### Finding the pressure that gives MgGe2PbN4 (Cm) a chosen lattice parameter b

Using PBE in VASP, we look for the pressure that brings the lattice parameter b of MgGe2PbN4 (Cm) to 5.5496 Å, within 0.0060 Å. You may choose only among 0, 2, 4 and 8 GPa, since no other settings can be run.

The search begins with a run at 0 GPa, which gives 5.6716 Å. At this point the value is too high. It is known that pressure usually shortens the lattice parameters, so the search moves to 4 GPa. The result there is 5.6034 Å.

The last two runs define a straight line, which crosses the target at about 7.2 GPa. At 8 GPa, the nearest available setting, the result is 5.5475 Å. This meets the tolerance, and the search finishes.